We want the pressure at which Mg2Ge (antifluorite) has a minimum direct gap of 1.303 eV. A deviation of up to 0.008 eV is acceptable. The calculations use LDA in SIESTA 5.4.2. Runs are available only at 0, 0.5, 1 and 1.5 GPa.

The first run, at 1.5 GPa, gives 1.354 eV.
The search starts at the edge of the range of settings. That first value is already too high. So every remaining candidate lies on one side. Next comes 1 GPa. The result is 1.305 eV.
This falls within the tolerance. No further runs are needed.